Choice of a crystal with a prescribed mean nearest-neighbour distance from crystals of four elements

I searched 14 crystals of four elements for a mean nearest-neighbour distance of 2.450 Å within 0.020 Å. The mean nearest-neighbour distance of each candidate was computed individually with PBE+D3(BJ) in the unnamed code. The mean atomic mass of each candidate is already known and is listed below.

| candidate | structure | mean atomic mass (u) |
|---|---|---|
| HfSnPbC | Pmm2 | 129.10 |
| TiPt3Se7S | Pm | 101.50 |
| TaSnTe2Se2 | Cm | 118.80 |
| ReSnSeS3 | P3m1 | 80.01 |
| AgBiP2Se6 | R-3 | 85.26 |
| ReW2MoS8 | Pm | 75.53 |
| Bi3SbTe3Se3 | Pm | 136.84 |
| GaInTeSe | R3m | 97.78 |
| WMo2Te3Se3 | Cm | 110.61 |
| AgBiPI | R3m | 118.68 |
| Nb5W3Se8S8 | P1 | 79.35 |
| NbW2Se2S4 | Cm | 82.97 |
| PtSnSe2S2 | C2/m | 89.31 |
| BiAs3Te5Se | Cm | 115.07 |

For crystals of four elements, earlier results indicate that the mean nearest-neighbour distance is mostly larger where the mean atomic mass is higher. I chose the candidates accordingly.

A first calculation for Bi3SbTe3Se3 gave 2.919 Å. As the result was above the target, the next candidate needed a lower mean atomic mass. NbW2Se2S4, with 82.97 u, gave 2.443 Å. This crystal is the one that was sought, and the search ended after two runs.